## GaInS3 (R32): the band gap as a function of the biaxial strain in the (0001) plane

This search looks for the biaxial strain in the (0001) plane at which the band gap of GaInS3 (R32) equals 0.32 eV, with a tolerance of 0.01 eV. The calculations are done with PBEsol in GPAW 26.7.0. Results can be obtained at -0.8, 0, +0.8 and +1.6 %, but not at intermediate settings.

The first run, at 0 %, gives 0.39 eV. The value is above the target, but the direction of change is not yet known. At +1.6 %, a second run gives 0.24 eV.

A linear estimate from the last two results puts the target near +0.75 %. The closest setting available, +0.8 %, gives 0.32 eV. This meets the tolerance. The search is complete.